### Identification of a crystal with a given minimum direct gap among crystals of space group Fd-3m

This section searches 9 crystals of space group Fd-3m for a minimum direct gap of 2.8 eV within 0.1 eV, calculating one candidate at a time with PBE0@PBE in GPAW. All calculations use structures relaxed beforehand with PBE. The table below gives the known mean atomic mass of every candidate.

| candidate | mean atomic mass (u) |
|---|---|
| Ta2Pb2O7 | 81 |
| HfS2 | 81 |
| Ta2Ge2O7 | 56 |
| Ge3N4 | 39 |
| Ta2Sn2O7 | 65 |
| AgReS4 | 70 |
| Sn3N4 | 59 |
| Cd2Sb2O7 | 53 |
| Si3N4 | 20 |

Within crystals of space group Fd-3m, those with a higher mean atomic mass have in earlier results mostly shown a smaller minimum direct gap. The next candidate is chosen with this in mind.

The first candidate is HfS2, whose minimum direct gap comes out as 2.2 eV.

This is too low, so a crystal with a lower mean atomic mass is taken next: AgReS4, with a mean atomic mass of 70 u. It gives 2.7 eV.

The crystal thus meets the target of 2.8 eV, and no further candidate is examined.